Which of 9 crystals that contain magnesium comes to a minimum direct gap of 1.64 eV, within 0.10 eV? Calculations with PBEsol in VASP 6.6.1, made one candidate at a time, answer this. Earlier calculations give the mean nearest-neighbour distance for every candidate, as shown below.

| candidate | structure | mean nearest-neighbour distance (Å) |
|---|---|---|
| MgGaSe2I | P2/m | 2.6152 |
| MgNbVO6 | Cm | 1.8113 |
| MgCdPb2O4 | P4mm | 2.1777 |
| MgP2O6 | P4_2/mnm | 1.7384 |
| Mg5HgTe4Se2 | P3m1 | 2.6836 |
| Mg6TeSe3S2 | Pm | 2.5148 |
| Mg4ZnO5 | Immm | 2.1026 |
| Mg4ZrHfO8 | C2/m | 2.0307 |
| MgBeHg2S4 | P3m1 | 2.3442 |

Earlier results show a tendency among crystals that contain magnesium: a larger mean nearest-neighbour distance mostly goes with a smaller minimum direct gap. This served as a guide for the choice.

A first calculation for MgP2O6 gave 2.59 eV. The value was too high. Mg4ZrHfO8 has a larger mean nearest-neighbour distance (2.0307 Å) and gave 4.05 eV. With Mg4ZrHfO8, the value moved away from the target instead of toward it, so the mean nearest-neighbour distance cannot be the only factor. To bring the value down, I chose MgGaSe2I, whose mean nearest-neighbour distance is larger at 2.6152 Å. Its result was 0.63 eV. A straight line through the last two results put the target at a mean nearest-neighbour distance of about 2.4426 Å. Of the remaining candidates, Mg6TeSe3S2 came nearest (2.5148 Å) and gave 1.70 eV. With this result inside the tolerance, this crystal is the one sought, found after four runs.